The goal is a band gap of 2.24 eV, within 0.20 eV, among 14 crystals of space group R-3. We calculate candidates one by one with WC in Quantum ESPRESSO. We take the structures from an earlier relaxation with PBEsol.

The following table gives the mean atomic mass, known in advance, for each candidate.

| candidate | mean atomic mass (u) |
|---|---|
| Ti3NiS6 | 39.5 |
| NaBiO3 | 56.0 |
| Li8PbO6 | 23.9 |
| Al3GaO6 | 24.7 |
| Li2NbOsN6 | 38.1 |
| MgTiO3 | 24.0 |
| Li2NbOsO6 | 39.3 |
| AlRuBi2O6 | 64.2 |
| MgGeO3 | 29.0 |
| Li8ZrO6 | 16.2 |
| Li3SbSe3 | 54.2 |
| Li8SnO6 | 18.0 |
| Li2NbBiSe6 | 79.0 |
| MnFeC2O6 | 23.1 |

Earlier results for crystals of space group R-3 show that those with a higher mean atomic mass mostly have a smaller band gap. We use this to guide the choice. Our first calculation, for Ti3NiS6, yields 0.00 eV. The value falls short, and Li8SnO6 (mean atomic mass 18.0 u, which is lower) comes next, giving 3.99 eV. From the last two points, a straight line gave about 27.4 u for the mean atomic mass at the target. MgGeO3, with 29.0 u, was nearest among those left and gave 3.88 eV. We need a lower result, so we take Li2NbOsO6, with a higher mean atomic mass of 39.3 u. The calculation gives 0.00 eV. Fitting a straight line to the last two results gives about 33.4 u for the mean atomic mass. The closest candidate left is Li2NbOsN6 (38.1 u), which yields 0.00 eV. After five runs, no remaining candidate has a mean atomic mass between 29.0 u and 38.1 u, which is where the results and the search rule put the wanted crystal. The closest result comes from MgGeO3, with 3.88 eV.